# Worked exercise: setting the lattice parameter c of LaTaCd2N4 (I-4m2) through the pressure

We wanted to find the pressure at which the lattice parameter c of LaTaCd2N4 (I-4m2) came to 10.9663 Å, within 0.0300 Å, and answered this with MACE-MPA-0 calculations in MACE 0.3.16. Runs could be carried out only at 0, 3, 6 and 12 GPa, so the search was restricted to these settings.

We began at 6 GPa and obtained 10.8401 Å. Given a value that was too low, and given that pressure usually shortens the lattice parameters, the search moved to 0 GPa. The calculation returned 11.1386 Å. Drawing a straight line through the last two results, we estimated the target at about 3.5 GPa. We ran at 3 GPa, the nearest available setting, and obtained 10.9785 Å. The result was close enough to 10.9663 Å, within the tolerance, and the search stopped here.